# Selecting from crystals of space group I-42d by longitudinal speed of sound

Among 10 crystals of space group I-42d, one with a longitudinal speed of sound within 0.10 km/s of 3.88 km/s is sought. Calculations with PBEsol in VASP are run for one candidate at a time. Listed below is the volume per atom of the candidates, as found in earlier calculations.

| candidate | volume per atom (Å³) |
|---|---|
| B2TeC | 11.328 |
| MgCdTe2 | 33.791 |
| Mg2TeSe | 29.547 |
| SiSe2 | 25.437 |
| AlAuTe2 | 29.488 |
| In2AsP | 26.751 |
| LiGaS2 | 19.696 |
| GaAuTe2 | 29.487 |
| LiGaTe2 | 29.354 |
| CuAsN2 | 11.111 |

Among crystals of space group I-42d, a larger volume per atom has mostly gone with a lower longitudinal speed of sound in earlier results, and the search uses this as a guide.

First in line is B2TeC, with a longitudinal speed of sound of 7.85 km/s.

Since the value is above the target, a candidate with a larger volume per atom is chosen: Mg2TeSe, at 29.547 Å³. Its result is 4.07 km/s.

Too high. The search turns to MgCdTe2, whose volume per atom of 33.791 Å³ is larger, and finds 3.40 km/s.

Outcome of the search: no match. From the guiding rule and the results so far, the volume per atom sought is between 29.547 Å³ and 33.791 Å³. Among the candidates that remain untried, none has a value in this range. Of all the computed crystals, Mg2TeSe came closest, at 4.07 km/s.